## Candidates among crystals of space group I-4 that contain oxygen for a required bulk modulus

The task is to find, among 11 crystals of space group I-4 that contain oxygen, one whose bulk modulus equals 222.4 GPa within 7.0 GPa. Each candidate is calculated in turn with SevenNet at the SevenNet-l3i5+D3(BJ) level.

For each candidate, the formation energy from earlier calculations is given in the table below.

```
candidate   formation energy (eV/atom)
GaNO4                          -0.6209
ScBiO4                         -1.6013
BaSrTiSnO6                     -2.7652
AlNO4                          -1.0694
Hf2SiGeO8                      -2.9439
LiPbBO4                        -1.7057
Zn4SiGeO8                      -1.8196
HfZn4SiO8                      -2.0966
Zn4SiSnO8                      -1.7200
BNO4                           -0.8041
SiGeSn2O8                      -1.8718
```

Among crystals of space group I-4 that contain oxygen, those with a higher formation energy have mostly been found to have a lower bulk modulus. The choice is guided accordingly. For Zn4SiSnO8, the first candidate, a bulk modulus of 108.8 GPa is calculated. Since the result is too low, a lower formation energy is required. The candidate BaSrTiSnO6 (-2.7652 eV/atom) gives 157.6 GPa. The value falls short of the target. Next, Hf2SiGeO8 is chosen for its lower formation energy (-2.9439 eV/atom), and 235.4 GPa is obtained. On the basis of the results obtained and the rule by which the search was guided, the wanted crystal is expected to have a formation energy between -2.9439 eV/atom and -2.7652 eV/atom. No untried candidate falls within this range, and the search is therefore closed without a match. The closest result, 235.4 GPa, was obtained for Hf2SiGeO8.